### Finding the isotropic strain at which BaAg2GeS4 (I-42m) reaches a target width of the top valence band

The task is to bring the width of the top valence band of BaAg2GeS4 (I-42m) to 1.31 eV, within 0.01 eV, by changing the isotropic strain. Each run is a PBE calculation in the unnamed plane-wave code. We can only run the calculation at -3, -2.25, -1.5, -0.75 and 0 %. No other settings are available.

The first run, at 0 %, gives 1.29 eV. The first setting lies at the end of the range. Its value is too low. So the search continues on the one side that is left, with -0.75 %. This gives 1.31 eV. The result lies within the tolerance of the target value. We stop.